# Finding the strain along [010] under uniaxial stress that gives AlInBN3 (P2_1) a chosen density

The question is which strain along [010] under uniaxial stress brings the density of AlInBN3 (P2_1) to 5.470 g/cm³, within 0.005 g/cm³. Calculations with PBEsol in VASP answer it. The set of possible settings is limited to -3.6, -2.4, -1.2 and 0 %.

The search starts at 0 %. The result is 5.435 g/cm³.

The value so far is too low. It is known that stretching a crystal usually lowers its density. This points to -1.2 %. The run there gave 5.469 g/cm³. The value falls inside the tolerance. The search took two runs in all.